We are looking for a crystal with a volume per atom of 23.532 Å³, within 0.500 Å³, among 12 crystals that contain bismuth. The volume per atom of each candidate is calculated with PBEsol+D3 in GPAW, one by one. To guide the search, the mean atomic mass of each candidate is listed below:

```
candidate	mean atomic mass (u)
Li2Mg2BiAs (P-4m2)	57.73
Bi2Se3 (R-3m)	130.97
AlBiS3 (R3c)	66.43
SrAl2Bi2 (P6_3/mmc)	111.91
In2BiAs (P-4m2)	128.39
Li4Mg4Bi3As (P-43m)	68.90
BiAsTeSe2 (R3m)	113.89
BiSbTe2Se (R3m)	132.98
Bi2Te3 (R-3m)	160.15
InBiS3 (R3c)	84.00
In2BiSb (P-4m2)	140.09
Li3Bi (P6_3/mmc)	57.45
```

Among crystals that contain bismuth, a higher mean atomic mass has mostly gone together with a larger volume per atom in earlier results. That helps decide which candidate to try.

The first candidate is Bi2Te3, with a volume per atom of 32.437 Å³. The result is above the target, so we turn to a crystal with a lower mean atomic mass, namely InBiS3 (84.00 u), which gives 23.815 Å³. That matches the target of 23.532 Å³, so this crystal is the one the search was after.